One candidate at a time, the ionisation energy is calculated with optB88-vdW in CP2K 2026.2 until one of 10 films with (010) faces gives 5.27 eV within 0.10 eV. The structures used here were first relaxed with PBEsol.

Known band gap per candidate, taken from previous calculations:

| candidate | crystal structure | film | band gap (eV) |
|---|---|---|---|
| K4TeC4S3N4(010) | – | 13 Å, Te at the surface | 3.55 |
| Ge2Sb2Te5(010) | Cm | 6.0 Å | 0.55 |
| K4C4S3N4O(010) | – | 13 Å, O at the surface | 4.18 |
| Si2GeC(010) | Cm | 3.4 Å | 0.91 |
| YSc3InN5(010) | Imm2 | 9.2 Å | 0.77 |
| Y4InN5(010) | Immm | 9.7 Å | 0.83 |
| HfTiO4(010) | Pc | 15.8 Å | 3.15 |
| MgZn3O4(010) | Cm | 8.1 Å | 1.74 |
| ZnCd2Te3(010) | Imm2 | 6.7 Å | 1.63 |
| LiGaS2(010) | Pna2_1 | 15.8 Å | 2.82 |

Guide for the search: in films with (010) faces, earlier results pair a larger band gap mostly with a higher ionisation energy.

First candidate: Ge2Sb2Te5(010), with an ionisation energy of 4.42 eV. Since the value is below the target, ZnCd2Te3(010) follows, with its larger band gap of 1.63 eV. It gives 5.21 eV. The target was 5.27 eV, and this crystal meets it. Search stopped after two runs.